Pressure and the lattice parameter c of V2AlC (P6_3/mmc)

We seek the pressure for which the calculated lattice parameter c of V2AlC (P6_3/mmc) equals 12.8343 Å within 0.0100 Å. All runs use PBEsol in the unnamed code. The setting can take only the values 0, 3, 6, 9 and 12 GPa, and each run uses one of these.

We begin at 0 GPa, which yields 13.0237 Å. Result so far: too high. Physical basis for the next step: pressure usually shortens the lattice parameters. Next setting: 3 GPa, giving 12.9577 Å. From a linear estimate based on the last two runs, the target should be reached at roughly 8.6 GPa. The nearest available setting is 9 GPa, so the next run is made there. It gives 12.8387 Å. This meets the target of 12.8343 Å within the tolerance. The search is complete.